We look for a band gap of 3.76 eV, within 0.10 eV, among 11 crystals that contain oxygen. Each candidate gets its own QSGW calculation in VASP. The geometries used here were relaxed with HSE06 first.

Each candidate's mean atomic mass is already available. The table shows it:

```
candidate  structure  mean atomic mass (u)
NaLiTa2O6         R3                    49
InAgO2          R-3m                    64
SiGeO4           I-4                    27
ZrSnO4         P-4m2                    46
CaZrAl2O6        R32                    28
CdSiO3           R-3                    38
SnO2            Pa-3                    50
Ba2TiSnO6      Fm-3m                    54
CdSnO3           R-3                    56
SnO2           Fd-3m                    50
BaZrAl2O6        R32                    38
```

For crystals that contain oxygen, mean atomic mass and band gap mostly move in opposite directions in earlier results. A higher mean atomic mass thus points to a smaller band gap. This rule is limited to crystals that contain oxygen.

The search begins with InAgO2. The result is 2.62 eV. This is too low. The next candidate should have a lower mean atomic mass. CdSnO3, at 56 u, gives 3.72 eV. The result matches the target within the tolerance. The search ends with this crystal after two runs.